At which biaxial strain in its plane does the ionisation energy of BiSbTe3 (single layer) come to 4.95 eV? The tolerance is 0.03 eV. To answer this, I ran PBE+D3(BJ) calculations in GPAW 26.7.0. The structures used here come from an earlier relaxation with PBEsol. The calculations can only be done at -3, -1.5, 0, +1.5 and +3 %.

At +1.5 %, the first run gives 5.21 eV. The first result is too high. It is not yet clear which way to go. To find out, a run at -1.5 % follows. It gives 4.95 eV. This result is within the tolerance of the target. The search ends here.